## Steering SnC (P6_3mc) towards a target band gap through the biaxial strain in the (0001) plane

The question is simple: for which biaxial strain in the (0001) plane does the band gap of SnC (P6_3mc) come to 0.730 eV, within a margin of 0.010 eV? Calculations with PBE in FLEUR MaX-R8.1 supply the answer. The structures used here come from an earlier relaxation with PBEsol, a different method from the one used for the values. Any answer has to come from a short list, since runs are available at -1.6, -0.8, 0, +0.8 and +1.6 % and nowhere in between.

We begin at -1.6 %, which yields 0.950 eV. The search began at an extreme setting, and the result came out too high. That leaves settings on one side only. Trying 0 % next gives 0.899 eV. The change was in the right direction, though too small. Pushing on to +1.6 % gives 0.729 eV. That lies within the tolerance, and no further runs are needed.